### Search over strain along [010] under uniaxial stress for a chosen mean nearest-neighbour distance of PdPtSi2 (Pmn2_1)

The target was a mean nearest-neighbour distance of 2.4349 Å for PdPtSi2 (Pmn2_1), within 0.0008 Å, reached by varying the strain along [010] under uniaxial stress. The calculations used PET-MAD-S 1.6 in UPET. Runs were possible only at -1, 0, +1 and +2 %.

The search started at 0 %, which gave 2.4303 Å.
The value so far was too low. Since stretching a crystal usually moves its atoms apart, the next run used +2 %, which gave 2.4401 Å.
A straight line through the two latest runs gave about +0.9 % for the target, so the next run was at +1 %, the closest available. It gave 2.4350 Å.
As this lay within the tolerance, the search stopped here, having used three runs.